Selecting from crystals of four elements by longitudinal speed of sound

We are given 12 crystals of four elements. We look for one whose longitudinal speed of sound equals 4.756 km/s to within 0.100 km/s. Each candidate is calculated separately with PBEsol in Quantum ESPRESSO.

The table lists the mean nearest-neighbour distance of each candidate. These values come from earlier calculations.

```
candidate   structure  mean nearest-neighbour distance (Å)
AlGa2InO6       P-3m1                                1.961
HfNiRuSi2       I-4m2                                2.423
HfGe2SnO8        Cmmm                                1.930
Cs2NaYF6        Fm-3m                                2.386
CsKSiF6         F-43m                                2.008
SrCa2AsBr3     P4/mmm                                2.971
BaSrZr2O6        Pmm2                                2.206
MgCdSeS           R3m                                2.520
Al3BAs2P2        P3m1                                2.250
ZrHfNi4Si4       Cmmm                                2.369
ScGa2Cu3O6       C2/m                                1.882
AlGa2SbP2       I-4m2                                2.424
```

Earlier results for crystals of four elements show a trend. Those with a larger mean nearest-neighbour distance mostly have a lower longitudinal speed of sound. We use this to guide the choice.

A first calculation for HfNiRuSi2 yields a longitudinal speed of sound of 5.969 km/s.

This is too high. So we choose a crystal with a larger mean nearest-neighbour distance: MgCdSeS, with 2.520 Å. It gives 4.327 km/s.

We draw a straight line through the last two results. It reaches the target near a mean nearest-neighbour distance of 2.495 Å. The closest candidate left is AlGa2SbP2 (2.424 Å), which gives 5.474 km/s.

Step one is to fix the range. By the search rule and the results so far, the mean nearest-neighbour distance of the wanted crystal lies between 2.424 Å and 2.520 Å. Step two is to compare the untried candidates with this range. No candidate falls within it. The closest result stays with MgCdSeS, at 4.327 km/s.